## Matching a wanted density of states near the Fermi level across sheets that contain silicon

This workflow searches 10 sheets that contain silicon for one whose density of states near the Fermi level equals 0.27 states/eV per atom to within 0.01 states/eV per atom, calculating candidates one after another with LDA in CP2K. Earlier calculations already provide the mean nearest-neighbour distance for every candidate, and these values are collected in the following table.

```
candidate,form,mean nearest-neighbour distance (Å)
ZnSiGe2Te2,2 layers,2.46
SiTe2,5 layers,2.70
ZnSiTe3,single layer,2.68
MnSiS3,single layer,2.28
MgSiS3,single layer,2.35
ZnSiSe3,single layer,2.44
ZnSiS3,single layer,2.28
Si2SnC3,single layer,1.81
CdSiS3,single layer,2.40
SiSnTe2S2,3 layers,2.49
```

Earlier results for sheets that contain silicon indicate that a larger mean nearest-neighbour distance mostly goes with a higher density of states near the Fermi level, and the workflow uses this to choose among the candidates.

1. Beginning with ZnSiSe3, the workflow obtains a density of states near the Fermi level of 0.24 states/eV per atom.
2. This is too low, so the next candidate should have a larger mean nearest-neighbour distance. The choice is SiSnTe2S2, whose mean nearest-neighbour distance is 2.49 Å, and it gives 0.34 states/eV per atom.
3. This is too high, so the next candidate should have a smaller mean nearest-neighbour distance. The choice is ZnSiGe2Te2, whose mean nearest-neighbour distance is 2.46 Å, and it gives 0.27 states/eV per atom.

The target is met by ZnSiGe2Te2, with 0.27 states/eV per atom, and the workflow finishes after three runs.